We sought the pressure at which the volume per atom of PtWSe4 (P2/m) reaches 21.56 Å³ within 0.08 Å³, using rev-vdW-DF2 calculations in VASP. Calculations are available only at the following settings: 0, 1, 2 and 4 GPa.

The first setting, 2 GPa, gives a value of 20.69 Å³.
It is known that pressure lowers the volume per atom. As the value so far was too low, the search moved to 0 GPa, where the result was 21.57 Å³.
With the target of 21.56 Å³ reproduced within the tolerance, the search is complete.
By interpolation, the setting that would give exactly 21.56 Å³ is estimated at about 0.02 GPa.